## Crystals of space group Pmmm: locating a crystal with a prescribed net spin moment per atom

To identify a crystal with a net spin moment per atom of 1.6 μB (tolerance 0.1 μB) among 8 crystals of space group Pmmm, PBE calculations were run in FLEUR for one candidate at a time. Structural relaxation had been carried out beforehand with LDA, and those structures were used without change. Values of the density of states near the Fermi level from earlier calculations are given for all candidates in the table that follows.

```
candidate   DOS within 0.2 eV of the Fermi level (states/eV per atom)
MnFeCo3Ni3                                                       1.13
MnFeCo3Pt3                                                       1.24
Co4Ni3Cu                                                         1.10
FeNi2Pt                                                          1.02
FeCoNi4Pt2                                                       1.18
Mn2FeCo                                                          1.26
MnFeCo3Pd3                                                       1.12
Mn2CoPd                                                          1.46
```

The choice was guided by earlier results for crystals of space group Pmmm, in which a higher density of states near the Fermi level mostly went with a larger net spin moment per atom.

Starting with FeCoNi4Pt2, we obtained 1.0 μB. The next candidate, Mn2CoPd, was chosen for its higher density of states near the Fermi level of 1.46 states/eV per atom, because the previous value was too low. It gave 1.5 μB. With this result, the crystal that was looked for had been found.